Using PBE in VASP 6.6.1, we will calculate the band gap of 11 crystals of space group P3m1 that contain sulfur one by one until we find one at 0.564 eV, allowing a deviation of 0.030 eV.

Before we start, let's look at the formation energy of each candidate, as found in earlier calculations.

```
candidate	formation energy (eV/atom)
Zn6Hg2SeS7	-0.59
Cd3Se2S	-0.62
K2Sn2CS	0.13
GaAuS2	-0.22
Cd3HgS4	-0.51
Mg2Cd4TeS5	-0.80
Cd8Se3S5	-0.62
Be2Hg2SeS3	-0.39
Cd2HgSe2S	-0.48
FeCuSO	-0.50
NaAlS2	-0.97
```

What do earlier results for crystals of space group P3m1 that contain sulfur tell us? Mostly, a higher formation energy goes together with a smaller band gap, and we will let this guide the choice.

Starting with Cd3HgS4, the calculation yields 0.524 eV. Because the result is too low, we choose Cd3Se2S, whose formation energy of −0.62 eV/atom is lower. Its result is 0.554 eV. That value is close enough to the target of 0.564 eV, and this crystal is the one the search was after. It took two runs.